## Finding a crystal with a chosen elastic constant C11 among crystals of space group I4/mmm

This section searches 10 crystals of space group I4/mmm for an elastic constant C11 of 75 GPa, with a tolerance of 10 GPa. The elastic constant C11 is calculated for each candidate in turn, with PET-OMat-S+D3(BJ) in UPET 0.3.1. Earlier calculations provide the mean nearest-neighbour distance for all candidates, shown in the table.

```
candidate,mean nearest-neighbour distance (Å)
Cs5Sr2Bi3,3.767
Ba4As2O,2.903
Y2Sc3N5,2.263
Ba4Sb2O,3.014
Ba4Bi2O,3.044
Mg4ZnO5,2.104
Sc4InN5,2.224
K5Sr2As3,3.333
Cs5Sr2Sb3,3.704
Sc3In2N5,2.244
```

For crystals of space group I4/mmm, earlier results suggest that the elastic constant C11 is mostly lower where the mean nearest-neighbour distance is larger. The choice of candidates follows this trend.

The first candidate is Cs5Sr2Sb3, with an elastic constant C11 of 27 GPa.

To bring the value up, a crystal with a smaller mean nearest-neighbour distance is chosen: Ba4Bi2O, at 3.044 Å. It gives 68 GPa.

With this result the target is met, and the search among the crystals is complete.